# Search among crystals that contain cadmium for a target band gap

To identify which of 12 crystals that contain cadmium had a band gap of 1.60 eV within 0.08 eV, the candidates were calculated individually with r2SCAN+rVV10 in VASP 6.6.1. The crystal structures had been relaxed beforehand with PBEsol. The mean atomic mass of each candidate was already known and is listed in the following table.

```json
[
  {"candidate": "Cd4HgS5", "structure": "R3m", "mean atomic mass (u)": 81.1},
  {"candidate": "Cd2TeSe", "structure": "P-4m2", "mean atomic mass (u)": 107.8},
  {"candidate": "Cd2PbS3", "structure": "I-4m2", "mean atomic mass (u)": 88.0},
  {"candidate": "Cd4TeSeS2", "structure": "P3m1", "mean atomic mass (u)": 90.0},
  {"candidate": "MgCdSe2", "structure": "I-42d", "mean atomic mass (u)": 73.7},
  {"candidate": "MgCdTe2", "structure": "P3m1", "mean atomic mass (u)": 98.0},
  {"candidate": "CdH2O2", "structure": "Cm", "mean atomic mass (u)": 29.3},
  {"candidate": "MgCdSe2", "structure": "R-3m", "mean atomic mass (u)": 73.7},
  {"candidate": "ZrCdSb2", "structure": "R3m", "mean atomic mass (u)": 111.8},
  {"candidate": "ZnCdTe2", "structure": "P3m1", "mean atomic mass (u)": 108.2},
  {"candidate": "CdHgTeS", "structure": "R3m", "mean atomic mass (u)": 118.2},
  {"candidate": "CdS", "structure": "wurtzite", "mean atomic mass (u)": 72.2}
]
```

Among crystals that contain cadmium, a higher mean atomic mass had been found mostly to go with a smaller band gap in earlier results. The search made use of this trend.

MgCdSe2 (R-3m) was calculated first, and its band gap was found to be 1.14 eV.

Being too low, the result led to the choice of CdS, a crystal with a lower mean atomic mass of 72.2 u, which yielded 1.62 eV.

The value agreed with the target of 1.60 eV, so this crystal was taken as the one sought.